### A crystal of specified effective hole mass from crystals that contain nitrogen

Which of 13 crystals that contain nitrogen has an effective hole mass of 0.57 mₑ, within 0.04 mₑ? The effective hole mass is calculated with PBE in CP2K 2026.2, one candidate at a time. Before these calculations, each structure was relaxed with PBEsol. Values of band gap for the candidates, taken from earlier calculations:

```
candidate,structure,band gap (eV)
GaN,wurtzite,1.92
YGaN2,P-3m1,0.34
Al7GaN8,P3m1,3.51
AlCuBrN,I2_12_12_1,0.38
AlGaIn6N8,P3m1,0.37
YSc2InN4,I-4m2,0.74
YSc3Al2N6,Cm,2.10
Sc2AlGaN4,P4/mmm,0.38
Ga3InN4,Amm2,0.83
Al5C3N,P6_3mc,0.87
Ti2SiGeN4O2,P1,2.44
ScAl4InN6,Cm,2.63
Al2Ga5InN8,I-4m2,1.80
```

In earlier results for crystals that contain nitrogen, the effective hole mass is mostly larger where the band gap is larger. Candidates are chosen accordingly.

First candidate: Ga3InN4, giving 0.27 mₑ. To bring the value up, Al2Ga5InN8 with a larger band gap (1.80 eV) is calculated next: 0.45 mₑ. A linear estimate from the last two results places the target near a band gap of 2.45 eV. The closest remaining candidate is Ti2SiGeN4O2, at 2.44 eV, giving 1.76 mₑ. By a straight line through the last two results, the target lies at a band gap of about 1.86 eV. GaN (1.92 eV) is nearest and yields 0.45 mₑ. A straight line through the last two results puts the target at a band gap of about 1.97 eV. Of those left, YSc3Al2N6 comes nearest (2.10 eV) and gives 0.66 mₑ. Search ended without a match after five runs. From the results and the search rule, the wanted crystal should have a band gap between 1.92 eV and 2.10 eV, but no untried candidate falls in that range. Closest result: YSc3Al2N6, at 0.66 mₑ.